Target: a phonon-limited hole mobility at 300 K along the stress of 71.79 cm²/(V s) for InBN2 (P-4m2), to within 0.60 cm²/(V s). Variable: strain along [001] under uniaxial stress. Calculations: r2SCAN, VASP 6.6.1. Mobilities combine HSE06 bands (VASP) with GGA electron–phonon couplings (Quantum ESPRESSO). Calculations are available only at -1.5, 0, +1.5 and +3 %.

Starting at 0 %, the value obtained is 76.34 cm²/(V s). This is too high. The direction of the dependence is not yet known, so a second run is made at +3 %. It gives 66.39 cm²/(V s). A straight line through the last two runs reaches the target at about +1.4 %. The nearest available setting is +1.5 %, which gives 71.52 cm²/(V s). This is within the tolerance of the target, and the search ends.